### The pressure needed for a given mean nearest-neighbour distance of Si2Ge5C3 (Cm)

At which pressure does the mean nearest-neighbour distance of Si2Ge5C3 (Cm) reach 2.0160 Å, within 0.0040 Å? Calculations with PBEsol in CP2K 2026.2 answer the question. Calculations are available only at 0, 4, 8 and 12 GPa.

The first run, at 0 GPa, gives 2.0697 Å. The value found up to this point is too high. Pressure usually brings the atoms closer together, so the search moves to 4 GPa, where the result is 2.0360 Å.

The last two runs, joined by a straight line, point to about 6.4 GPa. The nearest setting on offer is 8 GPa. It gives 2.0153 Å. This meets the target of 2.0160 Å within the tolerance, which ends the search.